**A search over crystals of three elements for a given density**

Which of these 9 crystals of three elements has a density of 3.29 g/cm³, within 0.30 g/cm³? To find out, I calculate the density for one candidate at a time with PBE in VASP. We already know the mean atomic mass of all the candidates. They are listed here:

| candidate | structure | mean atomic mass (u) |
|---|---|---|
| AgPtIr3 | R3m | 176 |
| TaNbC2 | P-6 | 74 |
| TlIO4 | F-43m | 66 |
| ScAuGe | P4/nmm | 105 |
| Mn3Fe3Sn2 | P-6m2 | 71 |
| Li3CuF6 | P2_1/c | 20 |
| Ag6Si2B | P-62m | 79 |
| Ga3Sb2P | C222_1 | 81 |
| TiMoS5 | Pm | 43 |

What helps here is that, for crystals of three elements, earlier results show a higher mean atomic mass mostly going with a higher density. I picked candidates on that basis.

The first candidate was TlIO4, with a density of 4.43 g/cm³. The result lies above the target. The next candidate was TiMoS5, with a lower mean atomic mass of 43 u, and it gave 3.12 g/cm³. That matches the target of 3.29 g/cm³ within the tolerance, so this is the crystal I was looking for. It took two runs to find it.